Films that contain rubidium screened for a target electron affinity

There are 8 films that contain rubidium to choose from. The aim is an electron affinity of 2.666 eV, within 0.100 eV. Candidates are calculated one after the other with PBE in CP2K. Before these calculations, all structures were relaxed with PBEsol.

The band gap of each candidate is known from earlier calculations. The values are listed below.

```
candidate          crystal structure    film  band gap (eV)
RbK5Cl6(010)                    C2/m  20.0 Å          4.401
Rb2NiF6(110)                   Fm-3m   8.9 Å          1.509
RbAuO2(100)                     Cmcm  11.8 Å          0.939
Cs3RbI2Br2(10-10)               R-3m   7.4 Å          2.669
CsRbPt3S4(110)                  Fmm2   5.5 Å          0.274
RbMo3Te3(0001)                P6_3/m   4.6 Å          0.186
RbNaLi2O2(100)                Pmn2_1   3.4 Å          1.608
RbCl(001)                  rock salt   6.5 Å          4.788
```

Earlier results for films that contain rubidium show a pattern. Those with a larger band gap mostly have a smaller electron affinity. This guides the choice of candidates.

1. The first candidate is RbMo3Te3(0001). Its electron affinity comes out as 4.281 eV.
2. The result lies above the target. We therefore turn to a crystal with a larger band gap: RbNaLi2O2(100), at 1.608 eV. Its value is 1.220 eV.
3. A straight line through the two latest results suggests a band gap of about 0.936 eV. Since RbAuO2(100) lies nearest, at 0.939 eV, it is calculated next. The value is 2.679 eV.

With this result the target is met. The search ends here.